Searching crystals that contain magnesium for a target density

Which of 12 crystals that contain magnesium has a density of 3.0 g/cm³, within 0.1 g/cm³? We calculate the density for one candidate at a time, with PBE in VASP. For each candidate, the table shows its known mean atomic mass.

| candidate | structure | mean atomic mass (u) |
|---|---|---|
| EuMg | CsCl type | 88 |
| MgSnO2 | P-6m2 | 44 |
| MgCd3Se4 | Amm2 | 85 |
| Sr3MgPtO6 | R-3c | 53 |
| Mg3ZnSi2Sn2N8 | C2 | 34 |
| Li2Mg | I4/mmm | 13 |
| MgSnN2 | R3m | 43 |
| MgCd3S4 | P-43m | 61 |
| MgZn2S3 | P3m1 | 42 |
| Mg2SiO4 | P6_3mc | 20 |
| MgSiN2 | R-3m | 20 |
| MgZnSiO4 | Imma | 26 |

A rule of thumb guides the next pick. In earlier results for crystals that contain magnesium, those with a higher mean atomic mass mostly have a higher density.

We start with Sr3MgPtO6. The result is 6.3 g/cm³. Too high. Li2Mg has a lower mean atomic mass, namely 13 u, so it comes next. It gives 1.1 g/cm³. A straight line through the last two results puts the target at a mean atomic mass of about 28 u. Of the crystals left, MgZnSiO4 comes closest, at 26 u. It gives 4.4 g/cm³. That is too high. So the next crystal should have a lower mean atomic mass. We pick Mg2SiO4, with 20 u. It gives 3.0 g/cm³. The result is within the tolerance of the target value. This crystal is the answer.